Our question is at what share of Ti replaced by Zr the lattice parameter a of MgTi2O5 (Cmcm) reaches 3.98 Å, allowing a tolerance of 0.01 Å. To answer it, we run calculations with r2SCAN in the unnamed plane-wave code. Only 0, 25, 50, 75 and 100 % are available as settings for the runs, and any answer must be chosen from among them.

To get started, we calculate at 0 % and obtain 3.73 Å. Since the first run sat at the edge of the available settings and its value was too low, all remaining candidates lie on one side. Of these, 25 % comes next, and it gives 3.80 Å. If we draw a straight line through the two most recent results, it meets the target near 89 %. We therefore run at 100 %, the closest available setting, and get 3.98 Å. This is close enough to 3.98 Å to count as a match, so no further runs are needed. In total we made three runs.